Target: a density of 5.88 g/cm³ for Sb2Se3 (Pnma), within 0.01 g/cm³. The biaxial strain in the (010) plane is varied in HSE06+D3 runs with VASP 6.6.1. We can run at -3, -2, -1 and 0 % only.

Starting at -2 % gives 5.97 g/cm³. Because stretching a crystal usually lowers its density, a value that is too high points to 0 % as the next setting. It gives 5.78 g/cm³. From the last two runs, a straight line points to about -1.1 %. Running at the nearest setting, -1 %, gives 5.88 g/cm³. The result is within tolerance, which ends the search after three runs.